Choosing one of the crystals that contain indium by its minimum direct gap

My aim was to find a crystal among 8 crystals that contain indium with a minimum direct gap of 2.554 eV, allowing a deviation of 0.070 eV. Each candidate was calculated separately with RPBE in GPAW. Before these calculations, I had relaxed the crystal structures with PBEsol. Before calculating anything, I listed the known mean atomic mass of every candidate.

```
candidate,mean atomic mass (u)
HfIn2GeO7 (Cm),53.89
AlInAsP (R3m),61.92
ScInO3 (P6_3/mmc),41.55
Ga3InO6 (Cm),42.00
AlGaIn2O6 (R3),42.23
In2GeSnO7 (Cm),48.45
NaInCl4 (R-3m),46.60
LiIn3As2Se2 (P-4m2),82.40
```

Earlier results for crystals that contain indium show that those with a higher mean atomic mass mostly have a smaller minimum direct gap. I used this to guide my choice.

My first calculation was for Ga3InO6, with a result of 2.092 eV. The value was too low. I therefore picked ScInO3, with a lower mean atomic mass of 41.55 u, and got 2.555 eV. So this is the crystal I was searching for, and I stopped at this point.